# CdS (zinc blende): the thickness of a film with (110) faces required for a prescribed electron affinity

The aim was to find the thickness of a film with (110) faces that brings the electron affinity of CdS (zinc blende) to 4.52 eV, within a tolerance of 0.02 eV, on the basis of PBEsol calculations carried out in VASP. Runs can be carried out only at 6.2, 8.3, 10.4 and 12.5 Å, with no intermediate settings.

The search starts at 8.3 Å with a result of 4.33 eV.

Being too low, this value called for a second run to establish the direction, and at 12.5 Å we find 4.51 eV. This value is within the tolerance, so the search ends after two runs.